## Which biaxial strain in the (010) plane gives AuPdSn8 (C222) the mean nearest-neighbour distance I want

To find the biaxial strain in the (010) plane at which the mean nearest-neighbour distance of AuPdSn8 (C222) comes to 2.805 Å, give or take 0.001 Å, I did a series of PBEsol runs in GPAW. The only settings available for runs are -1.6, -0.8, 0, +0.8 and +1.6 %.

I began with +0.8 % and got 2.798 Å. The result so far is too low. Since stretching a crystal usually moves its atoms apart, I moved to +1.6 %, which gives 2.806 Å. That is close enough to 2.805 Å, so I ended the search here. For exactly 2.805 Å, interpolation between the runs gives about +1.500 %.